# Locating a required mean nearest-neighbour distance among crystals that contain oxygen

With r2SCAN in the unnamed code, 12 crystals that contain oxygen are calculated one at a time until a mean nearest-neighbour distance within 0.010 Å of 2.202 Å is found.

Already available for all candidates is the mean atomic mass, tabulated below.

| candidate | structure | mean atomic mass (u) |
|---|---|---|
| TiIr2WO8 | Immm | 62.0 |
| Li2TaNbO6 | P4/mmm | 38.4 |
| Sc2TaN3O | Immm | 47.0 |
| V2Pb3O7 | I4/mmm | 69.6 |
| BaZr2PbO6 | Pmm2 | 62.3 |
| Cd2SiO4 | Pbam | 45.3 |
| Sr2ZrTiO6 | P4mm | 41.0 |
| NbO2 | fluorite | 41.6 |
| Sr2LaRuO6 | R-3 | 51.1 |
| La4TeSO4 | Cmmm | 77.9 |
| Ba2CuO3 | Immm | 64.4 |
| ZrSiO4 | I4_1/amd | 30.6 |

Earlier work on crystals that contain oxygen shows that a higher mean atomic mass is mostly found together with a larger mean nearest-neighbour distance, and this is used to direct the search. First to be calculated is Sc2TaN3O, with 1.943 Å. This is too low, so a crystal with a higher mean atomic mass is taken next: Ba2CuO3, with 64.4 u. It gives 2.195 Å. That identifies the crystal in question, and the search stops here.